### Search among crystals of four elements for a chosen minimum direct gap

Question: which of 11 crystals of four elements has a minimum direct gap of 1.8 eV, within 0.1 eV? Method: G0W0@PBEsol in VASP 6.6.1, one candidate per run. PBEsol was used for the preceding structure relaxation.

For all candidates, the mean atomic mass is known in advance. It is listed here.

| candidate | structure | mean atomic mass (u) |
|---|---|---|
| AlGaIn2O6 | R3 | 42.2 |
| SrZrSO2 | P4/mmm | 48.6 |
| Ti2Pt2SiGe | P-4m2 | 97.8 |
| Al2Ga4SbAs5 | Pm | 69.1 |
| Al2GaInSe6 | Pm | 71.2 |
| Ti2AlTlS6 | Pmm2 | 51.9 |
| YAl2InN4 | C2/m | 39.2 |
| SrZrTeO2 | P4/mmm | 67.7 |
| LaZn2SbO6 | R-3 | 48.7 |
| Ba2HfTiO6 | P4/mmm | 59.7 |
| Li2CdGeO4 | C2/m | 32.9 |

The choice is guided by earlier results for crystals of four elements. In these, a higher mean atomic mass mostly comes with a smaller minimum direct gap.

The first candidate is Ti2Pt2SiGe. Its minimum direct gap comes out at 1.3 eV. This is too low. A crystal with a lower mean atomic mass is next: Al2GaInSe6, with 71.2 u. It gives 1.8 eV. The search ends with this crystal, after two runs. Its result is within the tolerance.